### A screen of crystals of space group P31m for a chosen band gap

The target is a band gap of 2.696 eV, within 0.200 eV, and the candidates are 12 crystals of space group P31m. Calculations with PBE0@PBE in GPAW are run for one candidate after another. Before these calculations, the structures had been relaxed with a different method, r2SCAN. For all candidates, the mean atomic mass is available before the search begins. The values are as follows.

| candidate | mean atomic mass (u) |
|---|---|
| LuY3Al2O9 | 42.6 |
| Si6GeC5 | 25.1 |
| Ca6Bi3Br2Cl | 88.6 |
| Ca6As3Br2Cl | 55.0 |
| AlGa5N6 | 38.3 |
| Cd12TeSe2S9 | 80.1 |
| Mg3Zn2CdTe6 | 90.1 |
| AlIn5N6 | 57.1 |
| MgZn2Cd3O6 | 49.0 |
| Lu2Y3AlO9 | 52.5 |
| Ca6P3Br2Cl | 44.1 |
| Ca6Sb3Br2Cl | 66.8 |

In earlier results for crystals of space group P31m, the band gap mostly falls as the mean atomic mass rises, so that a higher mean atomic mass goes with a smaller band gap. The candidates are chosen accordingly. The first calculation is for Ca6Bi3Br2Cl. Its band gap comes out as 2.226 eV. The last result falls short of the target, so Cd12TeSe2S9 is calculated next, with a lower mean atomic mass of 80.1 u. It gives 2.041 eV. The value for Cd12TeSe2S9 went in the wrong direction, despite what the mean atomic mass suggested. The mean atomic mass alone does not fix the result, so the search carries on. Since the value is too low, a candidate with a lower mean atomic mass is chosen next. This is Ca6Sb3Br2Cl, whose mean atomic mass is 66.8 u, and its result is 2.691 eV. The search is complete after three runs, because this crystal matches the target within the tolerance.